A band gap of 1.8 eV, with a tolerance of 0.1 eV, is to be found among 9 films that contain indium. Each candidate is calculated separately with PBEsol in the unnamed plane-wave code.

For each candidate, mean nearest-neighbour distance is already known from earlier calculations and is listed here:

```
candidate             crystal structure                     film  mean nearest-neighbour distance (Å)
In4AsP3(11-20)                      R3m                    6.3 Å                               2.5424
AlInSbAs(11-20)                    P3m1                   17.3 Å                               2.5455
Ba5In6Pb9(0001)                       –  14 Å, In at the surface                               3.3584
Ga4InP5(11-20)                      R3m                    3.9 Å                               2.3080
Li2InSbSe4(100)                   I-4m2                   11.1 Å                               2.6553
In20Sb2As3P15(11-20)                  –  10 Å, Sb at the surface                               2.5441
Ga2In2AsN3(11-20)                   R3m                    7.1 Å                               2.0139
In20As3P15N2(11-20)                   –   10 Å, N at the surface                               2.4649
La2ScInO6(010)                   P2_1/c                    5.7 Å                               2.0851
```

Earlier results for films that contain indium indicate that those with a larger mean nearest-neighbour distance mostly have a smaller band gap, and the choice was guided by this.

La2ScInO6(010) was calculated first and gives 3.0 eV. This is too high, so a crystal with a larger mean nearest-neighbour distance is taken next: AlInSbAs(11-20), with a mean nearest-neighbour distance of 2.5455 Å. It gives 0.6 eV. A linear estimate from the last two results places the target near a mean nearest-neighbour distance of 2.3153 Å. The closest remaining candidate is Ga4InP5(11-20), at 2.3080 Å, which gives 1.8 eV. The search therefore stops here, since this is the crystal that was sought.